Matching a target formation energy within crystals that contain indium

Question: which of the 14 crystals that contain indium reaches a formation energy of −0.821 eV/atom, within 0.090 eV/atom? It is answered by calculating one candidate at a time with PBE+D3(BJ) in SIESTA.

The volume per atom of each candidate is known from earlier calculations:

```
candidate           volume per atom (Å³)
Ga2In2TeSe3 (P3m1)                  28.3
AlIn2Sb3 (I-4m2)                    33.1
AlInBiSb (R3m)                      33.9
GaInSe2 (Pmn2_1)                    27.5
GaInS2 (R3m)                        24.0
Al3InO6 (Cm)                        10.7
AlGa2In2Sb5 (Imm2)                  31.7
AlIn7P8 (P-42m)                     25.2
GaIn3Sb2As2 (Pmm2)                  30.7
In4Ag3AuI4N4 (C2)                   24.6
Al2GaInO6 (Cm)                      10.8
AlIn7N8 (P-42m)                     15.2
In2BrN (R3m)                        23.8
AlGaIn2S6 (P-6m2)                   21.1
```

Among crystals that contain indium, a larger volume per atom has mostly gone with a higher formation energy in earlier results, so the search uses this as a guide. The first candidate is AlIn2Sb3, with a formation energy of −0.054 eV/atom. Too high. Next is AlIn7P8, chosen for its smaller volume per atom of 25.2 Å³, and it gives −0.235 eV/atom. Above the target: a smaller volume per atom is needed, and AlGaIn2S6, at 21.1 Å³, gives −0.790 eV/atom. Since this result meets the target within the tolerance, this crystal is the answer.